The question is at which biaxial strain in the (0001) plane the maximum zone-centre phonon frequency without LO shift of SiGe (wurtzite) reaches 381.9 cm⁻¹, within 0.8 cm⁻¹. Calculations with PET-OMat-S in UPET 0.3.1 answer it. Runs are possible only at the following settings: 0, +1, +2 and +3 %.

The first setting is 0 %. It yields 397.2 cm⁻¹. Run 1 used the outermost setting. The value was above the target. Settings past this end do not exist. The search therefore continues inward with +1 %. This run gives 390.2 cm⁻¹.

By a straight line through the last two points, the target lies near +2.2 %. +2 % is the nearest setting available. It yields 385.5 cm⁻¹. A linear estimate from the last two runs gives about +2.8 %. The closest setting available is +3 %. The run there gives 381.8 cm⁻¹. This matches the target of 381.9 cm⁻¹ closely enough. The search ends.